Which biaxial strain in the (001) plane gives AlIn2SbAs2 (I-4m2) a maximum zone-centre phonon frequency without LO shift of 333.4 cm⁻¹, within 0.9 cm⁻¹? Each run is a PBE calculation in VASP 6.6.1. Calculations can be done at -3, -2, -1 and 0 % only.

First run at 0 %: 314.7 cm⁻¹. First run at an extreme setting: the value is too low. All remaining settings lie on one side of it. Next is -2 %, with a result of 327.0 cm⁻¹. A straight line through the last two runs reaches the target at about -3.0 %. Nearest available setting: -3 %, giving 333.3 cm⁻¹. This meets the target within the tolerance, and no further runs are needed.